We want the strain along [001] under uniaxial stress at which the volume per atom of Al7As2P3N2 (Imm2) comes to 17.63 Å³, give or take 0.01 Å³. Calculations with PBEsol in VASP 6.6.1 should tell us. The settings available for runs are 0, +1, +2 and +3 %, and only those.

Starting point: 0 %, which gives 17.50 Å³. So far the result is too low. We know that stretching a crystal usually gives it more volume, so that points to +1 % as the next setting. It gives 17.56 Å³. The straight line through the two most recent runs hits the target around +2.2 %. At +2 %, the nearest available setting, we get 17.63 Å³. That result is within the tolerance, which wraps up the search after three runs.

To keep things easy to follow, all runs so far are collected below in the order they were done.

```
strain (%)  volume per atom (Å³)
0                          17.50
1                          17.56
2                          17.63
```